Target for this search: a mean nearest-neighbour distance of 2.824 Å, within 0.020 Å, among 12 crystals that contain niobium. The candidates are calculated one by one with rev-vdW-DF2 in VASP.

As a guide, the mean atomic mass of each candidate is tabulated below.

| candidate | mean atomic mass (u) |
|---|---|
| Ti2NbVSi8 (C222) | 38.69 |
| TaNbS4 (Pc) | 67.02 |
| NbGe2AsTe5 (P3m1) | 105.68 |
| Nb2Sn2Se3S5 (Cm) | 68.37 |
| ZrNb2PdSi4 (Pm) | 61.97 |
| TiNb2PdSi4 (Pm) | 56.55 |
| NbCl3O (P-42_1m) | 43.05 |
| NbPF (P-6m2) | 47.63 |
| NbBrN (Pmn2_1) | 62.27 |
| TaNbTe2Se2 (P-6m2) | 114.50 |
| Nb2ReMoS8 (Pmm2) | 60.37 |
| Nb2TeS3 (P3m1) | 68.27 |

Previous results for crystals that contain niobium point to a common tendency, namely that a higher mean atomic mass mostly accompanies a larger mean nearest-neighbour distance. This informs the choice.

1. The search began with NbPF. Its mean nearest-neighbour distance came out as 2.421 Å.
2. The value lies below the target. The next calculation was for NbGe2AsTe5, which has a higher mean atomic mass (105.68 u), and the result was 2.821 Å.

The result matches the target of 2.824 Å, so this is the crystal that was looked for. The search took two runs.